We sought, among 12 crystals of space group Cm, a crystal with an effective hole mass of 2.7 mₑ, within 0.1 mₑ. The effective hole mass was calculated for one candidate at a time with r2SCAN in the unnamed code. The structures employed here were taken from earlier relaxations performed with PBEsol.

The band gap of each candidate, as known from earlier calculations, is listed in the table below.

| candidate | band gap (eV) |
|---|---|
| Si7Ge5 | 0.564 |
| Ag2As2TeSe2S3 | 0.379 |
| LuScTa2O8 | 4.165 |
| Ag2As2Se3S3 | 0.483 |
| Sc3AlInN5 | 1.573 |
| Al5In3P8 | 1.800 |
| GdAl2GaO6 | 3.590 |
| Zn4Cd3SnO8 | 0.909 |
| Sc2In4O9 | 2.426 |
| ScAl3Ga2N6 | 3.615 |
| GaInO3 | 1.825 |
| AlGa4InAs2P4 | 1.655 |

Among crystals of space group Cm, a larger band gap has in earlier results mostly gone with a larger effective hole mass. The selection of candidates was guided accordingly.

1. We began with Si7Ge5, obtaining an effective hole mass of 0.2 mₑ.
2. The value lies below the target. The next candidate, LuScTa2O8, has a larger band gap of 4.165 eV and yields 2.7 mₑ.

This is the crystal sought, identified after two runs.